At which share of Nb replaced by Ta does the lattice parameter a of NbP (I4_1md) reach 3.3141 Å, within 0.0004 Å? PBEsol calculations in GPAW 26.7.0 answer this. The set of possible settings consists of 0, 25, 50, 75 and 100 % and nothing in between.

We start at 100 % and obtain 3.3130 Å. Since the first run sits at the end of the range and falls short, the next step goes the only way left. We try 50 % and obtain 3.3163 Å. The last two runs, joined by a straight line, reach the target near 83 %. The run at 75 %, the nearest setting, returns 3.3144 Å. This matches the target 3.3141 Å within the tolerance, so no further run is needed. The search uses three runs.